This section determines, by r2SCAN calculations in VASP, the strain along [0001] under uniaxial stress that brings the mean nearest-neighbour distance of Zr5CuSn3 (P6_3/mcm) to 2.8569 Å with a tolerance of 0.0010 Å. Only the settings -1.5, 0, +1.5 and +3 % are available for these runs.

A first calculation at +1.5 % returns 2.8466 Å. The value so far is too low. Since stretching a crystal usually moves its atoms apart, the next setting lies on the side this indicates, and +3 % gives 2.8567 Å. This falls within tolerance, so the search is complete after two runs.